## Finding the biaxial strain in the (001) plane that gives Se2S (C2) a chosen volume per atom

Using Quantum ESPRESSO with PBE+D3(BJ), we search for the biaxial strain in the (001) plane giving Se2S (C2) a volume per atom of 22.91 Å³, within 0.07 Å³. The available settings are -3, -2, -1 and 0 %, and runs are limited to these.

Starting at 0 %, the calculation yields 23.79 Å³.
The value so far is too high. Since stretching a crystal usually gives it more volume, the next run uses −1 %, which gives 23.43 Å³.
Next, a linear estimate: about −2.4 %. The nearest available setting is −2 %, and it gives 23.08 Å³.
The step went the right way but not far enough, so we go on to −3 %. It gives 22.73 Å³.
No setting reaches the target. −3 % and −2 % are neighbours, and 22.91 Å³ lies between their results, yet neither falls within the tolerance. The closest is −2 %, with 23.08 Å³, and a straight line between the two results meets the target at about −2.5 %.